For Mg3Zn2O5 (R-3m), the pressure is to be found at which the volume per atom comes to 9.299 Å³ ± 0.020 Å³. Each setting is calculated with r2SCAN+rVV10 in the unnamed code. Calculations are available only at the following settings: 0, 2, 4 and 8 GPa.

At 0 GPa, the starting point, the calculation gives 9.395 Å³. The present result is too high, and pressure lowers the volume per atom. This points to 4 GPa as the next setting. There the value comes out at 9.196 Å³. From the last two results a linear estimate of 1.9 GPa follows. The nearest available setting to this is 2 GPa, which gives 9.292 Å³. The result lies close enough to the target of 9.299 Å³, and the search stops after three runs.

The table below lists all runs described above, in the order in which they were carried out.

```
pressure (GPa)  volume per atom (Å³)
0                              9.395
4                              9.196
2                              9.292
```